We look for the biaxial strain in the (0001) plane that brings the minimum direct gap of W4Te7Se (P3m1) to 0.543 eV, to within 0.020 eV, with LDA calculations run in SIESTA. Relaxation of the structures had been done earlier, with rev-vdW-DF2. Calculations are limited to the settings -2, -1, 0, +1 and +2 %.

We start at 0 % and obtain 0.631 eV. That is too high, and one run does not show which way to go, so a second run follows at +2 %: 0.459 eV.

The linear estimate from the last two runs is about +1.0 %, so the next run is at +1 %, the closest available setting: 0.539 eV. That meets the target 0.543 eV within the tolerance. Search complete after three runs.